## Pressure required for a target density in KNbO3 (cubic perovskite)

The aim was a density of 4.62 g/cm³ for KNbO3 (cubic perovskite), with a tolerance of 0.01 g/cm³, reached by varying the pressure. All runs were done in the unnamed plane-wave code at the PBE level. Runs were available for -2, -1, 0, 0.9, 2.1, 4.5, 9, 15, 22.5 and 30 GPa, and only for these.

Starting at 15 GPa, the calculation returned 4.92 g/cm³.

The result up to this point was too high, and pressure raises the density. The search accordingly moved to 0 GPa, where the value was 4.58 g/cm³.

Taking a straight line through the previous two runs, the target lay at about 1.76 GPa. 2.1 GPa was the nearest setting available and gave 4.63 g/cm³.

Since this met the target within the tolerance, the search was complete after three runs.

The table below lists each run described above, in chronological order.

| pressure (GPa) | density (g/cm³) |
|---|---|
| 15 | 4.92 |
| 0 | 4.58 |
| 2.1 | 4.63 |